**A search among crystals that contain rubidium for a prescribed maximum zone-centre phonon frequency without LO shift**

The aim is to identify, from 15 crystals that contain rubidium, a crystal whose maximum zone-centre phonon frequency without LO shift equals 161 cm⁻¹ with a tolerance of 10 cm⁻¹. Candidates are calculated one after another with PET-MAD-S 1.6 in UPET 0.3.1.

For each candidate, the bulk modulus is already available from earlier calculations and is reported below.

| candidate | structure | bulk modulus (GPa) |
|---|---|---|
| CsRbInAgCl6 | F-43m | 29.90 |
| RbSrBi | Imm2 | 17.87 |
| RbLuF4 | R-3m | 59.21 |
| Rb2AgBiCl6 | P4/mmm | 24.48 |
| Rb4TaGaF12 | P-3m1 | 20.70 |
| Cs3RbI4 | Im-3m | 12.17 |
| Rb2CdPbF6 | P4/mmm | 49.95 |
| Rb4PCl | P-6m2 | 13.43 |
| Cs4RbF5 | C2/m | 24.43 |
| Rb2CdPbBr6 | P4/mmm | 21.85 |
| CsRbLiInCl6 | F-43m | 24.68 |
| RbLaAl2Ge2 | Pmm2 | 52.86 |
| Rb2K2Se3S3 | Cm | 16.24 |
| Rb2Mg2SbP | P4mm | 25.04 |
| CsRbCl2 | P4/mmm | 18.05 |

Previous results for crystals that contain rubidium reveal a positive correlation: those with a higher bulk modulus mostly exhibit a higher maximum zone-centre phonon frequency without LO shift. This informs the order of evaluation.

We begin with Rb2AgBiCl6, for which the maximum zone-centre phonon frequency without LO shift is 250 cm⁻¹. The result is above the target, so Rb2K2Se3S3, with a lower bulk modulus of 16.24 GPa, is calculated next and gives 440 cm⁻¹. The result for Rb2K2Se3S3 moved away from the target, contrary to the rule of thumb, indicating that the bulk modulus alone does not determine the outcome. The search therefore continues. Since the result lies above the target, the next candidate should have a lower bulk modulus. The choice is Cs3RbI4 (12.17 GPa), giving 74 cm⁻¹. From a linear estimate through the last two points, the target should lie at a bulk modulus of approximately 13.14 GPa. We therefore calculate Rb4PCl (13.43 GPa), the nearest remaining candidate, obtaining 167 cm⁻¹. The result agrees with 161 cm⁻¹ within the tolerance, so this crystal is the one sought.